Out of 11 crystals of space group P3m1, which one has a density of 5.162 g/cm³ within 0.080 g/cm³? Candidates are calculated one at a time with PBEsol+U in VASP 6.6.1 to answer this.

Each candidate comes with a known mean atomic mass, listed here.

| candidate | mean atomic mass (u) |
|---|---|
| Pb2SeS | 131 |
| ZnPbS2 | 84 |
| Mg3Zn3SeS5 | 42 |
| Zn5CdS6 | 53 |
| ZnCd3Se2S2 | 78 |
| SrZnCdAs2 | 83 |
| LiCrAsBr | 53 |
| LiCrAsCl | 42 |
| LiCrAsI | 65 |
| Zn2TeSe | 84 |
| Zn5HgS6 | 60 |

Since earlier results for crystals of space group P3m1 show that a higher mean atomic mass mostly comes with a higher density, that relation is used to decide which candidate to try.

For the first candidate, ZnPbS2, the calculated density is 5.623 g/cm³. The result is too high, so a crystal whose mean atomic mass is lower comes next. That is LiCrAsI (65 u), which gives 5.012 g/cm³. The last two results, joined by a straight line, suggest a mean atomic mass of about 70 u. That makes ZnCd3Se2S2 the next choice, with 78 u, and it returns 5.215 g/cm³. Since this meets the target value 5.162 g/cm³, the search is finished.